We look for the biaxial strain in the (0001) plane at which AlGaIn2O6 (R3) has a mean nearest-neighbour distance of 1.9490 Å, within 0.0020 Å, and run SevenNet-0 calculations in SevenNet 0.13.0 to find it. The data set contains runs at -4.5, -3, -1.5 and 0 % only.

At 0 %, the first calculation yields 1.9703 Å. The current value is too high, and stretching a crystal usually moves its atoms apart. The search therefore continues with -1.5 %, where it finds 1.9586 Å.

Drawing a straight line through the last two results, we expect the target at about -2.7 %. The run at -3 %, the nearest option, yields 1.9478 Å. The result is close enough to the target, and no further run is needed.